## Tuning of the mean nearest-neighbour distance of Mg5ZnO6 (P2/m) by strain along [001] under uniaxial stress

For Mg5ZnO6 (P2/m), the strain along [001] under uniaxial stress giving a mean nearest-neighbour distance of 2.1108 Å within 0.0007 Å is located with PBE calculations in VASP. The settings available for runs are limited to -3.6, -2.4, -1.2 and 0 %.

Starting at 0 %, the result is 2.1205 Å. It is known that stretching a crystal usually moves its atoms apart. With the current value too high, −1.2 % was therefore chosen next, and 2.1154 Å was obtained. A linear estimate from the last two runs puts the target near −2.3 %. At −2.4 %, the closest setting available, 2.1107 Å is obtained. Since the target is reached within the tolerance, the search is complete.